The question addressed here is what pressure gives Na4Br3Cl (Pm-3m) a change in volume per atom of −2.1 %, within 0.2 %. It is answered by a sequence of rev-vdW-DF2 calculations in VASP. Calculations are available only at the following settings: 0.5, 1, 1.5 and 2 GPa.

The search begins at 1.5 GPa, where the result is −5.5 %. The result lies below the target. To establish the direction of the trend, a second run is performed at 2 GPa, with the result −7.0 %.

A linear estimate based on the last two results places the target near 0.37 GPa. The closest setting that can be used is 0.5 GPa, and it yields −2.1 %. The result is within the tolerance, so no further run is needed. In total, three runs were made.